## Tuning the maximum zone-centre phonon frequency without LO shift of HfRh3 (Cu3Au type) by pressure

I wanted to know at which pressure the maximum zone-centre phonon frequency without LO shift of HfRh3 (Cu3Au type) reaches 213.7 cm⁻¹, within 2.0 cm⁻¹. I answered this with calculations using PET-OMat-S in UPET. The answer has to come from runs at 0, 5, 10, 15 and 20 GPa, as I cannot run at any other setting.

The first run, at 0 GPa, gives 200.1 cm⁻¹. The first run was at an extreme setting and gave a value that was too low. Only settings on one side of it remain, so I continued with 10 GPa, which gives 223.5 cm⁻¹. A straight line through the two latest runs points to about 5.8 GPa. The nearest available setting is 5 GPa, where I obtained 212.7 cm⁻¹. I accepted this value, since it lies within the tolerance, and made no further runs.

The following table repeats each run described above, in the sequence in which it was made.

| pressure (GPa) | max. phonon at Γ, no LO shift (cm⁻¹) |
|---|---|
| 0 | 200.1 |
| 10 | 223.5 |
| 5 | 212.7 |